Which of these 12 point defects in crystals that contain titanium has a defect formation energy of 4.3 eV, within 0.3 eV? The defect formation energy is calculated with PBEsol in Quantum ESPRESSO, one candidate at a time.

Earlier calculations have already provided the outward shift of the neighbours for all candidates. They are:

```
candidate	crystal structure	defect	mean outward shift of neighbours (Å)
Ti3InN4	Pm-3m	N vacancy (next to 2 In and 4 Ti), cell of 31 atoms	-0.072
Ti2InC	P6_3/mmc	C vacancy, cell of 31 atoms	0.075
Zr3TiC4	Pm-3m	Zr vacancy, cell of 31 atoms	0.069
Zr3Ti5N4	Amm2	N vacancy (next to 4 Ti and 2 Zr), cell of 23 atoms	0.054
HfTiO4	P2_1/m	Ti vacancy, cell of 23 atoms	0.199
TiNb2AlC2	P3m1	Nb vacancy (site 1 of 4), cell of 47 atoms	-0.025
PbTiO3	P4mm	O vacancy (next to 2 Ti), cell of 29 atoms	0.123
SrTiO3	Amm2	O vacancy (site 2 of 2), cell of 29 atoms	0.043
TiAlIrRu	Cmm2	Ir-on-Ti antisite, +3.6% biaxial strain in the (110) plane, cell of 32 atoms	-0.002
ZrHfTi2N4	Pmmm	N vacancy (next to 2 Hf and 4 Ti), cell of 31 atoms	0.110
Zr2HfTiO8	I-4	Hf-on-Zr antisite (4-fold site), cell of 24 atoms	-0.004
TiMoN2	P3m1	Mo vacancy (site 1 of 2), cell of 31 atoms	0.080
```

Since earlier results for point defects in crystals that contain titanium show a larger outward shift of the neighbours mostly going with a higher defect formation energy, the search follows that pattern when choosing candidates.

A first calculation for the Ir-on-Ti antisite in TiAlIrRu gives a defect formation energy of 2.4 eV. The result is below the target, so the next candidate should have a larger outward shift of the neighbours. The N vacancy in Zr3Ti5N4, with 0.054 Å, comes out at 4.4 eV. That matches the target of 4.3 eV, so the search ends here.